Adjusting the isotropic strain to reach a set pressure in MgS (rock salt)

The isotropic strain at which the pressure of MgS (rock salt) attains 9.3 GPa, within 0.7 GPa, was located by means of LDA calculations in the unnamed plane-wave code. Runs are available at -3, -2.5, -2, -1.5, -1, -0.5, +0.5, +1, +1.5, +2, +2.5 and +3 % and at no other settings.

We began at +2 %, which yielded -4.4 GPa.
The current result was too low, and given that compressing the lattice raises the pressure, the appropriate next setting was -0.5 %. This run returned 1.3 GPa.
The last two results, joined by a straight line, point to about -4.01 %. A calculation at the nearest available setting, -3 %, gave 9.2 GPa.
The result is within the tolerance, and no further runs were needed. In total the search took three runs.